**Tuning the volume per atom of YNi4B (P6/mmm) through the biaxial strain in the (0001) plane**

To find out at which biaxial strain in the (0001) plane the volume per atom of YNi4B (P6/mmm) equals 12.51 Å³ to within 0.01 Å³, a series of SevenNet-l3i5 calculations was run in SevenNet 0.13.0. Only the settings -0.5, 0, +0.5 and +1 % were available for the runs.

The search begins at 0 %, where the result is 12.43 Å³. Physics gives a clear hint here: stretching a crystal usually gives it more volume. With the value too low, the next setting to try was +1 %, and it produced 12.58 Å³.

A linear estimate from the last two runs puts the target near +0.53 %, so I chose the nearest available setting, +0.5 %, where the result is 12.51 Å³. This is close enough to the target of 12.51 Å³, so the search ended after three runs.